A screen of crystals that contain aluminium for a chosen mean nearest-neighbour distance

The task: find, among 11 crystals that contain aluminium, one with a mean nearest-neighbour distance of 2.057 Å, to within 0.030 Å. Each candidate is calculated separately with RPBE+D3 in GPAW.

Known in advance: the mean atomic mass of each candidate. Here it is:

| candidate | structure | mean atomic mass (u) |
|---|---|---|
| AlGaInP3 | Cm | 51 |
| AlGaSe3 | Cc | 67 |
| AlInO3 | R32 | 38 |
| AlBPN | P-6m2 | 21 |
| AlSb | wurtzite | 74 |
| Al2GaInO6 | R3 | 33 |
| Al2GaInSe6 | P1 | 71 |
| AlGa2P3 | Imm2 | 43 |
| AlGaO3 | R3c | 29 |
| AlGaIn2O6 | R3 | 42 |
| Al2SbAs | P-4m2 | 63 |

Earlier results for crystals that contain aluminium show that a higher mean atomic mass mostly goes with a larger mean nearest-neighbour distance. This guides the choice.

The search begins with Al2SbAs, which gives 2.546 Å.

The result is above the target. Next: a crystal with a lower mean atomic mass, namely Al2GaInO6 (33 u). Result: 1.931 Å.

A straight line through the last two results puts the target at a mean atomic mass of about 39 u. Of the remaining candidates, AlInO3 comes nearest (38 u). It gives 1.992 Å.

From a straight line through the two most recent points, a mean atomic mass of about 43 u is expected to meet the target. Among those left, AlGa2P3 (43 u) is nearest, and its result is 2.379 Å.

A straight line through the last two results reaches the target at a mean atomic mass near 39 u. The closest candidate still left is AlGaIn2O6 (42 u), which gives 1.999 Å.

Result: no match. By the search rule and the data so far, the mean atomic mass should lie between 42 u and 43 u. The remaining candidates all fall outside this range. Closest result: AlGaIn2O6, with 1.999 Å.